Our aim is a crystal with an effective electron mass of 0.33 mₑ, within 0.01 mₑ, among 11 crystals that contain bromine. We calculate candidates one after the other with PBEsol in VASP. Earlier calculations provide the minimum direct gap of each candidate, listed below.

| candidate | structure | minimum direct gap (eV) |
|---|---|---|
| LiCuHBr | P3m1 | 1.559 |
| Cs3NaIBrCl2 | P4/mmm | 3.573 |
| RbCdBr3 | P6_3/mmc | 2.683 |
| RbMgHBr2 | Pmmm | 4.003 |
| LiAuBr2 | R-3m | 1.135 |
| Cs2LiBiBr6 | Fm-3m | 3.240 |
| RbInBr4 | P2_1/c | 1.960 |
| AcBr3 | P6_3/m | 3.971 |
| CsRbTl2BrCl5 | Imm2 | 1.329 |
| KLaBrN | R3m | 2.505 |
| Li3AgBr4 | R-3m | 2.886 |

Among crystals that contain bromine, a larger minimum direct gap mostly goes with a larger effective electron mass, according to earlier results. The search uses this to pick candidates.

1. For CsRbTl2BrCl5, the first candidate, we get 0.25 mₑ.
2. The result is too low, so we move to a crystal with a larger minimum direct gap: RbInBr4, with 1.960 eV. It gives 0.48 mₑ.
3. The linear estimate through the last two points is a minimum direct gap of 1.548 eV. The nearest candidate still open is LiCuHBr, with 1.559 eV. The result is 0.33 mₑ.

The result identifies this crystal as the one sought, which completes the search.